In this example we had 12 crystals that contain nickel and wanted to find one with a density of 10.586 g/cm³, within 0.300 g/cm³. We calculated the density with optB88-vdW in VASP, one candidate at a time. We already had the mean atomic mass of all candidates, as shown in the table below.

```
candidate  structure  mean atomic mass (u)
NiMo            Pmma                  77.3
Al2CoNi      Heusler                  42.9
AlNi          P4/mmm                  42.8
NiPtSiGe          Pm                  88.6
In3Ni2Cu        Cmmm                  87.6
NiCu2Pt          R3m                  95.2
FeNiPt2         Pmmm                 126.2
NiS        NiAs type                  45.4
TiNi            Pmma                  53.3
CoNiS3           R-3                  42.8
CoNiO2          R-3m                  37.4
NiPd2Si6        Immm                  48.9
```

From earlier results we knew that, for crystals that contain nickel, the density mostly rose with the mean atomic mass. So when we needed a higher density, we looked at candidates with a higher mean atomic mass.

Our first calculation was for FeNiPt2, which gave 15.287 g/cm³.

This was too high, so next we chose a crystal with a lower mean atomic mass: In3Ni2Cu, whose mean atomic mass is 87.6 u. It gave 8.090 g/cm³.

Using a linear estimate from the last two results, we expected the target at a mean atomic mass of about 101.0 u. Among the remaining candidates, NiCu2Pt was nearest, at 95.2 u. It gave 12.277 g/cm³.

A straight line through the last two results gave about 92.1 u for the mean atomic mass we needed. The closest candidate still available was NiPtSiGe, at 88.6 u, and it gave 9.940 g/cm³.

This search did not find a crystal, and it is worth seeing why it stopped. The results so far, read through the search rule, placed the wanted mean atomic mass between 88.6 u and 95.2 u, and no untried candidate lay in that range. The closest one was NiPtSiGe, with 9.940 g/cm³. In total the search took four runs.